Target: a shear modulus of 60.81 GPa ± 4.00 GPa. Candidates: 13 crystals of four elements. Method: PET-OMAD-S, UPET, one candidate per run. Values of volume per atom from earlier calculations are given for all candidates in the table below.

```
candidate   structure  volume per atom (Å³)
Mg6WSO12          R-3                  10.2
GaIn3Sb3As       Amm2                  31.5
Na2HfMoO6          R3                  12.0
Li2AlGa2As       P3m1                  17.6
Zn2SiSnN4          Pc                  11.8
ZnPb3Se2S2     I4/mmm                  24.9
Zn3Hg3Se5S       P3m1                  24.9
Sn4TeSeS2        Cmmm                  26.3
ScAl4GaN6        P3m1                  11.2
V2AlGaO8          P-1                   9.5
YScAlN3            Cm                  11.2
Ba2CaBiN       P4/mmm                  29.9
AlB2PN2          P3m1                   9.4
```

Among crystals of four elements, earlier calculations indicate that a larger volume per atom usually goes with a lower shear modulus, and the search is guided accordingly.

The calculation of GaIn3Sb3As, as first candidate, yields 21.06 GPa. This is too low, so a crystal with a smaller volume per atom is taken next: ZnPb3Se2S2, with 24.9 Å³. It gives 22.07 GPa. Since the value lies below the target, Na2HfMoO6 is chosen for its smaller volume per atom of 12.0 Å³. Its result is 62.34 GPa. The crystal sought has thus been found, and the search is complete.